# Maximum zone-centre phonon frequency without LO shift of TiSe2 (CdI2 type) as a function of biaxial strain in the (0001) plane

Question: at which biaxial strain in the (0001) plane does the maximum zone-centre phonon frequency without LO shift of TiSe2 (CdI2 type) reach 298.30 cm⁻¹, within 1.00 cm⁻¹? Answered by calculations with rev-vdW-DF2 in VASP 6.6.1. Given: calculations can be carried out at -2, -1, 0, +1 and +2 % and at no intermediate or further setting.

At -2 %, the first run gives 308.24 cm⁻¹. Since the first run already sat at an end of the range and came out too high, every remaining candidate lies on one side of it. Next: 0 %. Result: 298.50 cm⁻¹. That meets the target: 0 %, with 298.50 cm⁻¹, after two runs.